Biaxial strain in the (001) plane needed for a given Fermi velocity in Al3Co (P4/mmm)

Goal: find the biaxial strain in the (001) plane at which the Fermi velocity of Al3Co (P4/mmm) reaches 5.20 ×10⁵ m/s, within 0.03 ×10⁵ m/s. Calculations with WC in FLEUR. Structures were relaxed beforehand with r2SCAN. The grid of settings is fixed at 0, +0.8, +1.6 and +2.4 %, so every run has to use one of these.

The starting run, at +0.8 %, yields 5.51 ×10⁵ m/s.

Above target. One run does not show which way to go, so 0 % is tried next: 5.73 ×10⁵ m/s.

A straight line through the last two runs reaches the target near +1.93 %. Nearest available setting +1.6 % gives 5.35 ×10⁵ m/s.

Drawing a line through the last two results gives about +2.23 %. At +2.4 % the result is 5.20 ×10⁵ m/s.

That meets the target of 5.20 ×10⁵ m/s within tolerance. Search closed after four runs.